The task is to find the pressure at which CaBr2 (rutile) has a lattice parameter a of 6.7950 Å. A deviation of 0.0100 Å is allowed. Each run uses MACE-MPA-0 in MACE. The runs are limited to 0, 1, 2 and 3 GPa.

We begin with 0 GPa. This gives 6.8855 Å. The result so far is too high. We know that pressure usually shortens the lattice parameters. So the next run uses 2 GPa. It gives 6.7160 Å. By a straight line through the last two points, the target lies at about 1.1 GPa. We run at 1 GPa, the nearest setting. This gives 6.7919 Å. The value lies within the tolerance. We stop after three runs.

The table below lists all runs described above, in the order in which they were made.

| pressure (GPa) | a (Å) |
|---|---|
| 0 | 6.8855 |
| 2 | 6.7160 |
| 1 | 6.7919 |